The goal is to find the biaxial strain in its plane that gives TaTe2 (single layer) a film height of 3.71 Å, within 0.01 Å. Calculations with CHGNet 0.3.0 in the chgnet package are used for this. Results can be computed for 0, +1.5, +3 and +4.5 %, but not for any other setting.

At 0 %, the first run gives 3.77 Å.

A value above the target at the end of the range leaves only one direction open. The run with +1.5 % comes next and gives 3.71 Å.

This value is close enough to 3.71 Å. No further runs are needed.